Among 8 crystals that contain neodymium, the aim is to find one with a net spin moment per atom of 0.78 μB, within 0.02 μB, by calculating the net spin moment per atom with LDA in VASP for one candidate after another.

Listed below is the volume per atom of each candidate, taken from earlier calculations.

```
candidate          volume per atom (Å³)
NdFeAsO (P4/nmm)                  14.94
NdZnSbO (P4/nmm)                  19.14
Nd2CuO4 (I4/mmm)                  12.32
LaNdH6 (R-3m)                      9.62
NdAlGe (I4_1md)                   21.11
LaNdB8C4 (I4/mmm)                  8.99
LaNdO3 (P3m1)                     14.85
NdB4C2 (P4/mmm)                    8.86
```

Earlier results for crystals that contain neodymium show that those with a larger volume per atom mostly have a larger net spin moment per atom, which guides the choice among these candidates.

For NdB4C2, the first candidate, the result is 0.49 μB.

Since the result is too low, the next candidate has a larger volume per atom. This is LaNdO3, at 14.85 Å³, and it gives 0.60 μB.

That is too low, so a crystal with a larger volume per atom comes next: NdZnSbO, whose volume per atom is 19.14 Å³. It gives 0.78 μB.

Since this is within the tolerance of the target value, this crystal is the one that was looked for, found after three runs.